At what biaxial strain in the (0001) plane does AlIn4Sb3P2 (R3m) reach a density of 5.071 g/cm³, within 0.008 g/cm³? I addressed this with a series of LDA calculations in CP2K. Calculations can be carried out only at the following settings: 0, +0.75, +1.5 and +2.25 %.

I began at 0 % and obtained 5.230 g/cm³. The value obtained so far was too high. Since stretching a crystal usually lowers its density, I chose +1.5 % as the next setting, which gave 5.121 g/cm³. A linear estimate from the last two runs places the target near +2.19 %. I therefore ran at +2.25 %, the closest setting available, and obtained 5.068 g/cm³. With this value inside the tolerance, I stopped the search after three runs in total.